Finding the biaxial strain in the (010) plane that gives BiSBr (Pnma) a chosen minimum direct gap

The task is to find the biaxial strain in the (010) plane at which the minimum direct gap of BiSBr (Pnma) reaches 2.03 eV, within 0.01 eV. We answer this with PBE+D3(BJ) calculations in GPAW 26.7.0. Runs are limited to -2, -1, 0, +1 and +2 %, and no other setting can be chosen.

The search begins with a run at 0 %, which gives 1.98 eV.

The result lies below the target. A second run at +2 % is needed to find the direction, and it gives 2.02 eV. With that, the target is reached within the tolerance and the workflow stops.